I want to find the biaxial strain in the (001) plane at which the birefringence of TiO2 (I4_1/amd) reaches -0.127, within 0.001, using PBEsol calculations in Quantum ESPRESSO. Runs are possible at -3, -2, -1 and 0 % and at no other setting.

Starting at 0 %, I get -0.112. My starting point was already at the end of the range, and the result there was too high. That leaves only one direction to go, so the next run was -1 %, which gave -0.120. Drawing a straight line through the last two points puts the target near -1.9 %. At -2 %, the nearest available, the result is -0.127. Close enough to -0.127. Search done.